Among 13 crystals that contain germanium, the search looks for an estimated Vickers hardness of 3.30 GPa, within 0.40 GPa. Each candidate is calculated in turn with SevenNet-l3i5 in SevenNet 0.13.0. The table lists the bulk modulus of every candidate, taken from earlier calculations.

```
candidate   structure  bulk modulus (GPa)
Si2Ge3Sn         Imm2               68.42
Si4GeSnN8          P1              214.35
Si2Ge11Sn3         Pm               58.39
SiGe2Sn3         P3m1               55.09
Si5GeSnC5        P3m1              162.58
Si2GeSn5           Cm               48.36
GeSn             Pmma               52.78
Si6GeSn5         P31m               49.10
SiGe         wurtzite               71.98
Si5Ge6Sn           Cm               69.88
Si3GeSn2C4        R3m              142.00
SiGe             P3m1               78.30
Si2GeSn3         P3m1               48.17
```

Earlier results show a pattern for crystals that contain germanium. Those with a higher bulk modulus mostly also have a higher estimated Vickers hardness, which guides the next pick.

Si3GeSn2C4 is run first and yields 10.17 GPa. Too high, so next is GeSn, with its lower bulk modulus (52.78 GPa). It comes out at 2.16 GPa. A linear estimate gives a bulk modulus of about 65.48 GPa. The closest remaining candidate is Si2Ge3Sn, at 68.42 GPa, with 4.44 GPa. A straight line through the last two results puts the target at a bulk modulus of about 60.60 GPa. Of those left, Si2Ge11Sn3 comes nearest (58.39 GPa) and gives 3.47 GPa. This is the crystal that was sought, and the search ends.